## A target shear modulus among crystals of space group P3m1

Using the unnamed code and PBE, the shear modulus of 11 crystals of space group P3m1 is calculated one candidate at a time until a value of 157 GPa within 5 GPa is found.

For each candidate, the mean nearest-neighbour distance has been obtained in earlier calculations. The values are as follows.

\begin{tabular}{lr}
\hline
candidate & mean nearest-neighbour distance (Å) \\
\hline
Mg3ZnHg2S6 & 2.464 \\
Si4SnC5 & 1.909 \\
In3Sb2As & 2.773 \\
ScAlP2 & 2.430 \\
ScGa5N6 & 1.983 \\
Zn2Hg2SeS3 & 2.450 \\
Si5SnC6 & 1.908 \\
Mg4SiSn3P8 & 2.419 \\
Cs3KPt2C4 & 2.228 \\
Hg6TeSe5 & 2.725 \\
Mg3Te2Se & 2.703 \\
\hline
\end{tabular}

For crystals of space group P3m1, earlier results indicate that the shear modulus is mostly lower where the mean nearest-neighbour distance is larger. Candidates are chosen accordingly.

The first candidate is Mg4SiSn3P8, with a calculated shear modulus of 22 GPa. With the result too low, Si5SnC6 is calculated next, as its mean nearest-neighbour distance of 1.908 Å is smaller. The value obtained is 155 GPa. This crystal is therefore the one sought, and the search ends after two runs.